# Finding the pressure that gives SiO2 (rutile) a chosen minimum direct gap

The question is which pressure gives SiO2 (rutile) a minimum direct gap of 5.311 eV, with a tolerance of 0.020 eV. Runs with PBEsol in Elk settle it. The calculations cover only the settings 0, 2, 4 and 8 GPa.

We begin at 2 GPa and obtain 5.411 eV. Too high a value and only one run leave the direction open. A second calculation at 4 GPa returns 5.513 eV. A linear estimate from the last two runs places the target near 0.0 GPa. We run at 0 GPa, the closest available setting, and obtain 5.306 eV. Here the result reaches the target of 5.311 eV within the tolerance, and the search ends.